## Sifting through aluminium vacancies in pursuit of a given defect formation energy

The task is to find, among 14 aluminium vacancies, one with a defect formation energy of 9.7 eV, give or take 0.4 eV. Candidates are calculated one by one with SevenNet-0 in SevenNet 0.13.0.

For each candidate, the outward shift of the neighbours has already been calculated. Those values are as follows.

```
candidate    crystal structure                                                      defect  mean outward shift of neighbours (Å)
Al3CuAg                   P3m1                 Al vacancy (12-fold site), cell of 29 atoms                                 -0.10
Al4Ni                     R-3m                  Al vacancy (3-fold site), cell of 34 atoms                                 -0.03
Sc2AlGaO6                   R3                                Al vacancy, cell of 39 atoms                                  0.24
Al5BN6                      R3                  Al vacancy (site 2 of 3), cell of 47 atoms                                  0.18
Al6Co2Ni3Ir             I4/mmm                 Al vacancy (14-fold site), cell of 23 atoms                                 -0.01
Al6GaAs6P                   Cm                  Al vacancy (site 6 of 6), cell of 27 atoms                                 -0.25
Al3Ga2InN6                P3m1                  Al vacancy (site 3 of 3), cell of 35 atoms                                  0.33
Zr2Al3In3                P-4m2  Al vacancy (next to 4 Al, 4 In and 4 Zr), cell of 31 atoms                                 -0.01
Al3GaO6                     R3                  Al vacancy (site 3 of 3), cell of 39 atoms                                  0.17
MgAlB4                    Immm                                Al vacancy, cell of 23 atoms                                  0.01
TiAl3O6                     R3                  Al vacancy (site 3 of 3), cell of 39 atoms                                  0.16
ZnAl3GaCdO8                R3m                                Al vacancy, cell of 27 atoms                                  0.20
Y2ScAlN4                   R3m                                Al vacancy, cell of 31 atoms                                  0.16
GaAlN2                      Cm                  Al vacancy (site 3 of 3), cell of 23 atoms                                  0.27
```

Previous results for aluminium vacancies suggest a useful rule: where the outward shift of the neighbours is larger, the defect formation energy is mostly higher too. The search makes use of this.

1. First up is the Al vacancy in Zr2Al3In3: its defect formation energy comes out at 0.9 eV.
2. To bring the value up, the next choice has a larger outward shift of the neighbours: the Al vacancy in GaAlN2, at 0.27 Å, giving 9.4 eV.

This is the crystal being sought, so the search ends here.